**Target lattice parameter a of Sr2CuTeO6 (I4/m) and the corresponding share of O replaced by N**

A lattice parameter a of 5.5262 Å, within 0.0080 Å, was sought for Sr2CuTeO6 (I4/m) by varying the share of O replaced by N. All runs were performed with MACE-MPA-0 in MACE. Runs are restricted to the settings 0, 3.33, 8.33 and 16.67 %.

At 0 %, the first calculation yielded 5.5037 Å. Since the first run, at the outermost setting, gave too low a value, only one direction was left open. Accordingly, 3.33 % was examined next, and 5.5236 Å was obtained. The value agrees with the target of 5.5262 Å within the tolerance, and the search was therefore stopped after two runs.